The aim was to find the biaxial strain in the (0001) plane at which the volume per atom of SiC2 (P-3m1) reached 9.384 Å³ within 0.020 Å³. This was determined from optB86b-vdW calculations in VASP 6.6.1. The grid of settings comprised -1, -0.5, 0, +0.5 and +1 % only.

Starting at 0 %, we obtained 9.213 Å³. The run so far had given a value that was too low. The next setting, +1 %, was taken on the side indicated because stretching a crystal usually gives it more volume. It yielded 9.379 Å³. The result met the target of 9.384 Å³ within the tolerance, so no further runs were made.